Matching a wanted volume per atom within a set of crystals of three elements

Among 11 crystals of three elements, a crystal with a volume per atom of 17.56 Å³, within 0.90 Å³, is sought. The candidates are calculated individually with AM05+U in VASP 6.6.1. The table below gives the known mean atomic mass for every candidate.

\begin{tabular}{lr}
\hline
candidate & mean atomic mass (u) \\
\hline
TiSi2O6 (C2) & 22.23 \\
Sc3InN (Pm-3m) & 52.74 \\
ZrTiO4 (Cmmm) & 33.85 \\
Ni2AsBr (P-4m2) & 68.05 \\
MgMnS2 (P-4m2) & 35.84 \\
Hg5Te3Se2 (I-4m2) & 154.37 \\
MgMnTe2 (P-4m2) & 83.61 \\
NbAg3S4 (P-43m) & 68.09 \\
Hf3TiO8 (Cmmm) & 59.28 \\
Zn2CdSe3 (P3m1) & 80.01 \\
Co3InN (Pm-3m) & 61.13 \\
\hline
\end{tabular}

Among crystals of three elements, a higher mean atomic mass has in earlier results mostly gone together with a larger volume per atom. The search makes use of this tendency. Calculation begins with Co3InN, which gives 10.82 Å³. The last value being too low, MgMnTe2 follows, with a higher mean atomic mass of 83.61 u. It returns 33.31 Å³. Drawing a straight line through the last two points gives a mean atomic mass of approximately 67.87 u. Among the candidates not yet calculated, Ni2AsBr (68.05 u) is nearest, and it gives 17.59 Å³. This crystal therefore meets the requirement, and the search concludes after three runs.